Finding the biaxial strain in the (001) plane that gives Sr2FeO3F (P4/nmm) the wanted volume per atom

To find the biaxial strain in the (001) plane that gives Sr2FeO3F (P4/nmm) a volume per atom of 14.576 Å³ (within 0.020 Å³), I ran MACE 0.3.16 with MACE-MPA-0 at several settings. Keep in mind that the settings are limited to -0.5, 0, +0.5 and +1 %.

First I tried 0 %. The result was 14.632 Å³.

The value so far is too high. We know that stretching a crystal usually gives it more volume. So I tried -0.5 % next. It gives 14.544 Å³. I could not reach 14.576 Å³. The neighbouring settings -0.5 % and 0 % bracket it, but both results are outside the tolerance. -0.5 % is closest, with 14.544 Å³. A straight line between them crosses the target near -0.32 %.